Search over 13 crystals of two elements. Target mean nearest-neighbour distance: 2.7658 Å within 0.0400 Å. Each candidate is a separate SevenNet-l3i5 calculation in SevenNet 0.13.0.

The table lists the mean atomic mass of all candidates, known beforehand.

| candidate | structure | mean atomic mass (u) |
|---|---|---|
| PtF4 | Fdd2 | 54 |
| TiIn2 | P4/mmm | 93 |
| MnFe3 | Cmmm | 56 |
| ZnAu | NiAs type | 131 |
| InP | NiAs type | 73 |
| AgW | Cmmm | 146 |
| Au4Pt | Immm | 197 |
| SiSn | R-3m | 73 |
| NaSb | NiAs type | 72 |
| HfSi2 | Cmcm | 78 |
| Fe4B3 | C2/c | 37 |
| Mo2C | Pbcn | 68 |
| W4Mo | Fmmm | 166 |

Guide for this search: among crystals of two elements, those with a higher mean atomic mass mostly have a larger mean nearest-neighbour distance. This comes from earlier results.

Starting candidate: HfSi2, with 2.5738 Å. Too low. So the next pick has a higher mean atomic mass. ZnAu, with 131 u, gives 2.6966 Å. The two latest results on a straight line point to a mean atomic mass near 161 u. Of the remaining crystals, W4Mo is closest, with 166 u. It gives 2.7491 Å. This is the crystal that was looked for. The search ends here.